**Crystals that contain oxygen with a prescribed effective electron mass**

Among 8 crystals that contain oxygen, the one sought has an effective electron mass of 0.34 mₑ, allowing 0.02 mₑ. Its effective electron mass is obtained candidate by candidate with mBJ in VASP 6.6.1. Structural relaxation preceded these calculations and was done with HSE06. Known values of the minimum direct gap from earlier calculations are collected for all candidates here.

```
candidate,structure,minimum direct gap (eV)
GeCO4,I-4,7.961
CaPb2O5,C2/c,1.581
Mg5HgO6,P-6m2,0.896
SrSnO3,Imma,3.524
Si2Bi2O7,Fd-3m,4.514
CaSn2O5,C2/c,3.385
KTlO,C2/m,2.698
CaTaNO2,P4mm,3.502
```

Earlier results for crystals that contain oxygen show that those with a larger minimum direct gap mostly have a larger effective electron mass. This guides the choice among the candidates.

1. Starting with KTlO gives 0.50 mₑ.
2. With the result too high, Mg5HgO6 is chosen for its smaller minimum direct gap of 0.896 eV. It returns 0.34 mₑ.

With this result, the crystal sought has been found, and the search stops after two runs.